Problem: at which biaxial strain in the (11-20) plane does the volume per atom of LaCuO2 (R-3m) reach 17.37 Å³, within 0.06 Å³? We answer this with PBEsol calculations in the unnamed plane-wave code. Calculations are available only at the following settings: -3, -1.5, 0, +1.5 and +3 %.

We begin at 0 % and obtain 17.68 Å³.

Physics tells us that stretching a crystal usually gives it more volume. With the current value too high, the search moves to -1.5 %, which gives 17.40 Å³.

With this result inside the tolerance, the search ends after two runs.